Among 10 crystals that contain hydrogen, we looked for a Young's modulus of 102.73 GPa to within 5.00 GPa, calculating one candidate at a time with PBEsol in VASP 6.6.1. The table below lists the volume per atom of each candidate, taken from earlier calculations.

```
candidate,structure,volume per atom (Å³)
BaSrHN,Cm,20.4
Ca2RuH6,Fm-3m,10.0
Ca2AsH,P4/mmm,21.3
Mg3SbH3,Pm-3m,20.2
Na2HF,P4/mmm,12.9
MgAlHC,P4/mmm,9.9
SrLi2PbH6,P4/mmm,10.5
K4H3Cl,Pm-3m,25.6
CdGeH2O4,Pm,8.9
KHBr2,I4/mcm,27.1
```

The choice followed earlier results for crystals that contain hydrogen, in which a larger volume per atom was mostly accompanied by a lower Young's modulus.

First calculated was KHBr2, with a Young's modulus of 18.19 GPa. The value was below the target. We moved to a smaller volume per atom and took Mg3SbH3 (20.2 Å³), which gave 62.92 GPa. A straight line through the last two results put the target at a volume per atom of about 14.1 Å³. The nearest remaining candidate was Na2HF (12.9 Å³), which gave 61.85 GPa. Against the rule of thumb, Na2HF took the result further from the target. The volume per atom alone did not decide it, and we continued. Since the result was too low, we chose CdGeH2O4, with a smaller volume per atom (8.9 Å³). Its result was 160.19 GPa. The last two results, on a straight line, pointed to a volume per atom of about 11.2 Å³. Among those left, SrLi2PbH6 (10.5 Å³) was nearest. Its result was 104.55 GPa. This was the crystal we were looking for, so the search ended after five runs.